# Finding the strain along [1-100] under uniaxial stress at which Bi (R-3m) reaches a target volume per atom

The volume per atom of Bi (R-3m) should come to 34.938 Å³, within 0.020 Å³. Calculations in VASP with AM05 show at which strain along [1-100] under uniaxial stress this happens. Runs are possible only at -3, -1.5, 0 and +1.5 %.

The first run, at 0 %, gives 34.762 Å³. The current result is too low. It is known that stretching a crystal usually gives it more volume. This points to +1.5 %, which gives 34.939 Å³. The result is close enough to the target of 34.938 Å³. The search stops here.